Find, with r2SCAN in VASP, the strain along [0001] under uniaxial stress that gives Ni2P (P-62m) a density of 7.58 g/cm³ within 0.01 g/cm³. The search is restricted to the settings -3.6, -2.4, -1.2 and 0 %.

The first run, at -3.6 %, gives 7.63 g/cm³.
Stretching a crystal usually lowers its density. With the value too high, the search moves to -2.4 %, which gives 7.60 g/cm³.
The last two runs, joined by a straight line, point to about -1.6 %. At -1.2 %, the closest available, the result is 7.57 g/cm³.
This matches 7.58 g/cm³ within the tolerance. The search ends after three runs.

The table lists every run above in order of execution.

\begin{tabular}{lr}
\hline
strain (\%) & density (g/cm³) \\
\hline
-3.6 & 7.63 \\
-2.4 & 7.60 \\
-1.2 & 7.57 \\
\hline
\end{tabular}